### Biaxial strain in the (001) plane as a means to set the minimum direct gap of Ta2O5 (Pmm2)

This search seeks the biaxial strain in the (001) plane at which the minimum direct gap of Ta2O5 (Pmm2) equals 3.240 eV within 0.004 eV, computed with r2SCAN+rVV10 in VASP. Geometries come from an earlier relaxation with r2SCAN. The accessible settings are restricted to -3, -2, -1 and 0 %.

We begin at -2 % and obtain 3.229 eV. The result lies below the target. To find the direction, we calculate at 0 % and obtain 3.130 eV. Reversing direction to -3 % yields 3.238 eV. The result lies within tolerance, so the search stops after three runs.

Below, each run is listed in the order in which it was made.

```
strain (%)  minimum direct gap (eV)
-2                            3.229
0                             3.130
-3                            3.238
```